A target lattice parameter c of 5.962 Å, with a tolerance of 0.010 Å, is set for AlInAs2 (P-4m2). The required share of As replaced by P is located by calculations with PBE in the unnamed plane-wave code. Calculations can be carried out at 0, 25, 50, 75 and 100 % and at no other settings.

A value of 5.848 Å results from the initial run at 50 %.

A second run at 100 % is needed, because the first value is too low and one run gives no direction. It yields 5.734 Å.

The search is reversed after a step in the wrong direction, and 25 % is calculated next, giving 5.901 Å.

Since the target was approached but not reached, the next run is made further on, at 0 %, giving 5.960 Å.

The tolerance is met, and the search is concluded after four runs.